**A numerical search through crystals of space group Cm for a wanted mean nearest-neighbour distance**

The question is which of 15 crystals of space group Cm has a mean nearest-neighbour distance of 2.4149 Å, within 0.0300 Å. I calculate the mean nearest-neighbour distance for one candidate at a time with optB88-vdW in CP2K. The mean atomic mass is already known for each candidate:

```
candidate     mean atomic mass (u)
TaWS4                         82.2
ZrSn2Se3S3                    73.5
Ga5SbAsPN2                    60.4
Bi3SbTe3SeS2                 127.5
Ge7Sn3                        86.5
ZnIn4SnN6                     60.6
W2MoSi5Ge                     75.2
Zr3NbWMoN6                    60.9
ZnIn4SiN6                     53.1
ReMoSe4                       99.7
Si3Ge5                        55.9
W2TeSe3                      122.0
Si3Sn5                        84.7
ZnIn4GeN6                     56.8
Y3Sc2GaN6                     42.5
```

In earlier results for crystals of space group Cm, the ones with a higher mean atomic mass have mostly shown a larger mean nearest-neighbour distance. This guides which candidate I try next.

For the first candidate, Bi3SbTe3SeS2, the result is 2.9374 Å. With the result above the target, I go to a lower mean atomic mass and calculate TaWS4 (82.2 u). It gives 2.4373 Å. With this crystal the target is met, and I end the search after two runs.